Using PBEsol in the unnamed plane-wave code, I searched 10 crystals that contain aluminium for a formation energy of -0.91 eV/atom, within 0.09 eV/atom, one calculation at a time. Earlier calculations already give the volume per atom of each candidate, and I have collected them in the table below.

```
candidate            volume per atom (Å³)
TaNbAl6 (C2/m)                       15.6
Mg4AlIn3 (R-3m)                      22.1
AlB2SbAsP (Cm)                       17.3
AlB2AsP2 (P3m1)                      14.5
YAlAsN (P3m1)                        20.0
Ti2Al5Co2Rh5 (P4mm)                  13.0
TiAl2W3C2 (P-6m2)                    13.1
YAl3O6 (R3)                           9.6
Al4Ga2In2As5N3 (Pm)                  18.5
AlGa3O6 (Cm)                         10.2
```

Among crystals that contain aluminium, earlier results suggest that a larger volume per atom mostly goes with a higher formation energy. That gave me a way to choose.

The first candidate is AlB2SbAsP, and its formation energy comes out as 0.07 eV/atom. The result is above the target, so I picked Ti2Al5Co2Rh5, whose volume per atom is smaller at 13.0 Å³. It gives -0.87 eV/atom. That meets the target of -0.91 eV/atom, so this crystal is the one.